At which pressure does the density of LaFeAsO (P4/nmm) come to 7.174 g/cm³, within 0.040 g/cm³? This is answered with calculations in VASP 6.6.1, using r2SCAN. We can run calculations at the following settings only: 0, 4, 8, 12 and 16 GPa.

The first run is at 16 GPa. It gives 7.799 g/cm³. The current value is too high. From physics, pressure raises the density. The search therefore moves to 12 GPa. This run gives 7.603 g/cm³. The last two runs define a straight line. That line meets the target at about 3.2 GPa. The next run is at the nearest available setting, 4 GPa, and gives 7.158 g/cm³. The result falls inside the tolerance. The search is complete.

All runs from this section appear in the table below. They are given in the order in which they were made.

\begin{tabular}{lr}
\hline
pressure (GPa) & density (g/cm³) \\
\hline
16 & 7.799 \\
12 & 7.603 \\
4 & 7.158 \\
\hline
\end{tabular}